Which of 8 crystals of space group C2 has a minimum direct gap of 4.93 eV, within 0.10 eV? The minimum direct gap is calculated with LDA in SIESTA, one candidate at a time. All calculations used structures previously relaxed with PBEsol. For all candidates the mean atomic mass is known in advance:

```
candidate	mean atomic mass (u)
Si5Ge2C3	32
AlGaP2S8	35
ScInSi2O7	30
AlGaP2Se8	66
AlGaP2O8	24
SiGe4Sn	73
Si3Ge3N8	30
Y2TaNbO8	48
```

For crystals of space group C2, earlier results suggest that a higher mean atomic mass usually comes with a smaller minimum direct gap, so the choice follows that trend.

1. The calculation for SiGe4Sn, the first candidate, gives a minimum direct gap of 0.39 eV.
2. A candidate with a lower mean atomic mass should bring the value up. The next one is ScInSi2O7, whose mean atomic mass is 30 u, and it gives 3.49 eV.
3. Since the value falls short of the target, we turn to a crystal with a lower mean atomic mass, AlGaP2O8 (24 u). Its result is 4.93 eV.

With a result this close to 4.93 eV, this crystal is the one looked for, and the search is complete.